Locating a chosen density among crystals of two elements

Calculations with PET-OMat-S, carried out in UPET 0.3.1 for one candidate after another, are used to find which of 10 crystals of two elements has a density of 5.5 g/cm³ within 0.3 g/cm³.

The following table gives the mean atomic mass, known already, for all candidates.

| candidate | structure | mean atomic mass (u) |
|---|---|---|
| CdS | zinc blende | 72.23 |
| Cu2Pb | I4/mmm | 111.43 |
| CsGa7 | R-3m | 77.62 |
| CoCu2 | fluorite | 62.01 |
| Ge5C7 | Cm | 37.27 |
| AgRh3 | Cu3Au type | 104.15 |
| Ti2Ge | P-62m | 56.12 |
| ReW4 | R-3m | 184.31 |
| Ge3As4 | P-43m | 73.94 |
| FeMo | Cmme | 75.90 |

Among crystals of two elements, a higher mean atomic mass has mostly gone together with a higher density in earlier results, and the search makes use of this.

The first candidate is FeMo, whose density comes out at 9.1 g/cm³. The result lies above the target. The next candidate therefore has a lower mean atomic mass, namely Ge5C7 at 37.27 u, and gives 4.8 g/cm³. According to a straight line through the two most recent results, the target corresponds to a mean atomic mass of about 43.56 u. Of the crystals not yet calculated, Ti2Ge, with 56.12 u, lies nearest, and it gives 5.7 g/cm³. This crystal is the one sought, and the search ends after three runs.